Question: at which pressure does the minimum direct gap of CO2 (rutile) reach 15.228 eV, within 0.030 eV? Calculations with LC-ωPBE in VASP answer it. These calculations use structures relaxed earlier with HSE06+D3. Runs are possible only at 0, 1.5, 3 and 6 GPa.

Starting at 0 GPa, the calculation returns 14.598 eV. The first run uses the setting at one end of the range and gives a value that is too low. Only settings on one side remain, so 3 GPa comes next. It gives 15.057 eV.

The last step went the right way but not far enough, so the next run goes on to 6 GPa. It gives 15.211 eV. That is within the tolerance. The search ends after three runs.

In order of execution, the runs are as follows.

```
pressure (GPa)  minimum direct gap (eV)
0                                14.598
3                                15.057
6                                15.211
```